The aim is to find the biaxial strain in its plane that brings the electron affinity of BN (single layer) to 1.498 eV, within 0.020 eV. We answer this with PBE in GPAW. The available settings are limited to 0, +1, +2 and +3 %.

At +2 %, the first calculation yields 1.388 eV. The value falls short of the target. To find the direction, we run a second calculation at +3 %, which gives 1.498 eV. This value is within the tolerance, which ends the search.